I searched 8 crystals that contain titanium for a minimum direct gap of 1.950 eV, allowing 0.030 eV either way, calculating one candidate at a time with LDA+U in Quantum ESPRESSO. The structures used here had already been relaxed with PBE. The mean atomic mass of each candidate was already known. I list it below.

| candidate | structure | mean atomic mass (u) |
|---|---|---|
| MgTiO3 | I4/mcm | 24 |
| Ba3Ti2SnO9 | Amm2 | 51 |
| BaSrZrTiO6 | Pmmm | 46 |
| ZrHfTi2S8 | Cmm2 | 52 |
| KLaTi2O6 | Amm2 | 37 |
| ZrHfTi2O8 | Cmm2 | 41 |
| TiSi2O6 | C2 | 22 |
| Ti2SnPb3O9 | Pm | 65 |

Earlier results show that, among crystals that contain titanium, a higher mean atomic mass mostly goes with a smaller minimum direct gap. This guided which candidate I tried next. First I calculated BaSrZrTiO6 and got 2.535 eV. That is too high, so I moved to a crystal with a higher mean atomic mass: Ba3Ti2SnO9, at 51 u. It gave 2.668 eV. With Ba3Ti2SnO9 the value moved away from the target, which the rule of thumb did not predict. The mean atomic mass is not the whole story, and I continued. Since the result was too high, the next candidate needed a higher mean atomic mass. I chose Ti2SnPb3O9, with 65 u, and got 1.961 eV. Since this result is within the tolerance, I stopped here. This is the crystal the search was for.